We vary the pressure for Na2LiAg2F5 (Imm2). The goal is a density of 4.7 g/cm³, within 0.1 g/cm³. The calculations use PBE in VASP. The calculations can be done only at 0, 3, 6, 9 and 12 GPa.

At 0 GPa, the first run gives 4.5 g/cm³. The result so far is too low. We know that pressure raises the density. So the next run uses 3 GPa. It gives 4.7 g/cm³. The result agrees with 4.7 g/cm³ within the tolerance. The search ends after two runs.